## ScN (rock salt): share of Sc replaced by In required for a given longitudinal speed of sound

At which share of Sc replaced by In does the longitudinal speed of sound of ScN (rock salt) come to 6.27 km/s, within 0.10 km/s? This is determined by calculations with PET-OMAD-S in UPET 0.3.1. No settings other than 0, 25, 50, 75 and 100 % can be run.

Run 1 at 0 %: 9.69 km/s. Setting 50 % was chosen next. The first run, at the end of the available range, had given a value above the target, which leaves only settings on one side. The run with 50 % gives 7.18 km/s. The last two runs, joined by a straight line, point to roughly 68 %. Run at 75 %: 6.59 km/s. A straight line through the two latest points meets the target near 89 %, so 100 % is chosen. Result: 5.99 km/s. Neither 75 % nor 100 % gives a result within tolerance, although the target of 6.27 km/s lies between them and no setting exists in between. The better of the two is 100 %, at 5.99 km/s. A linear estimate places the target at approximately 88 %.